Lattice parameter a of CoPtSi2 (Pm) as a function of pressure

This section determines the pressure at which the lattice parameter a of CoPtSi2 (Pm) reaches 5.2394 Å, within 0.0040 Å. The question is answered by calculations with PBEsol in VASP. Results can be obtained at 0, 3, 6 and 12 GPa, and at no other settings.

At 0 GPa, the first run produces a value of 5.2465 Å. It is known that pressure usually shortens the lattice parameters. As the value at this stage is too high, the search proceeds to 6 GPa, which gives 5.2112 Å. With the target bracketed by the runs at 0 GPa and 6 GPa, an intermediate setting of 3 GPa is tried, giving 5.2283 Å. The settings 0 GPa and 3 GPa are adjacent among those available, and the target of 5.2394 Å lies between their results, yet neither result falls within the tolerance. The closer of the two is 0 GPa, with 5.2465 Å. Linear interpolation between the two results places the target at about 1.2 GPa.